Which of 13 crystals that contain selenium has a minimum direct gap of 0.775 eV, within 0.060 eV? We calculate the minimum direct gap candidate by candidate with r2SCAN in GPAW 26.7.0. The structures come from a prior relaxation with PBE. Each candidate comes with a known mean atomic mass, as listed here:

| candidate | structure | mean atomic mass (u) |
|---|---|---|
| Bi2SeO2 | I4/mmm | 106 |
| Ge4Se5S3 | C2 | 65 |
| Li8SeS3 | Pm-3m | 19 |
| CsBiTeSe | Pmm2 | 137 |
| CsReSe4 | I4_1/amd | 106 |
| Zn3Se2S | P3m1 | 64 |
| Mn2TeSe | P-6m2 | 79 |
| Pb2SeS | Pmmn | 131 |
| Zn3Cd5SeS7 | P3m1 | 66 |
| K8SeO3 | Pm-3m | 37 |
| Mg6TeSe4S | P3m1 | 52 |
| MgZnSe2 | R-3m | 62 |
| AlAgSe2 | I-42d | 73 |

Among crystals that contain selenium, a higher mean atomic mass has mostly gone together with a smaller minimum direct gap in earlier results, and the search makes use of this.

We begin with Mn2TeSe and find 1.195 eV. This is too high, so we take a crystal with a higher mean atomic mass next: CsReSe4, whose mean atomic mass is 106 u. It gives 0.809 eV. This crystal is the one the search looks for, and the search ends after two runs.